Among 15 crystals that contain phosphorus, a crystal is sought with a minimum direct gap of 1.86 eV, within a tolerance of 0.06 eV. The minimum direct gap of each candidate is calculated in turn with AM05, using Quantum ESPRESSO. These calculations start from structures that had already been relaxed with PBEsol. Known values of the mean atomic mass for all candidates are collected in the table below.

```
candidate         mean atomic mass (u)
AlGa3P4 (R3m)                       45
CaTi4P6O24 (R-3)                    23
Ga2AsP (P-4m2)                      61
Ga3BP4 (R3m)                        43
GaP (wurtzite)                      50
AlIn3As2P2 (Cm)                     73
Al4AsP3 (P-4m2)                     34
MgSiP2 (I-42d)                      29
GaInP2 (R3m)                        62
NaLi5P2 (P3m1)                      15
Ga3SbAsP (Cm)                       73
Al2GaP3 (Cc)                        36
GaP (R-3m)                          50
In4AsP3 (Cm)                        78
Al2GaInP4 (Pmm2)                    45
```

The choice is guided by a trend in earlier results for crystals that contain phosphorus: those with a higher mean atomic mass mostly show a smaller minimum direct gap. The search begins with AlIn3As2P2, whose minimum direct gap is calculated to be 0.55 eV. Being too low, this value points to a crystal with a lower mean atomic mass. Al2GaP3, with 36 u, is calculated next and gives 1.86 eV. This identifies the crystal sought, and the search concludes after two runs.